# Which biaxial strain in the (100) plane gives the wanted in-plane stress for NiP2 (C2/c)

I look for the biaxial strain in the (100) plane that gives NiP2 (C2/c) an in-plane stress of 4.814 GPa, within 0.700 GPa. Method: LDA, run in CP2K 2026.2. I can only run the calculation at -1.6, -0.8, +0.8 and +1.6 %.

At −1.6 % the result is −7.831 GPa.

The value so far is too low. Since more stretching needs more tensile stress, I moved to +0.8 %, which gave 3.630 GPa.

Right direction, but not far enough. I go on to +1.6 %. It gives 6.999 GPa.

No setting meets the tolerance. The target lies between the results of +0.8 % and +1.6 %, but neither is close enough. The closer one is +0.8 %, with 3.630 GPa. A straight line between the two results reaches 4.814 GPa at about +1.08 %.

The runs described above, in the order they were made:

```
strain (%)  in-plane stress (GPa)
−1.6                       −7.831
0.8                         3.630
1.6                         6.999
```